**Setting the biaxial strain in the (001) plane to obtain a given density for FeSb (Cmcm)**

To find where the density of FeSb (Cmcm) equals 8.30 g/cm³ within 0.01 g/cm³, we vary the biaxial strain in the (001) plane and calculate each setting with PET-OMat-S in UPET. We compute this quantity only at -0.5, 0, +0.5 and +1 %.

The first run, at 0 %, gives 8.44 g/cm³.

The value so far is too high. Since stretching a crystal usually lowers its density, the next run uses +1 %, which gives 8.30 g/cm³.

This result lies within the tolerance, and the search ends.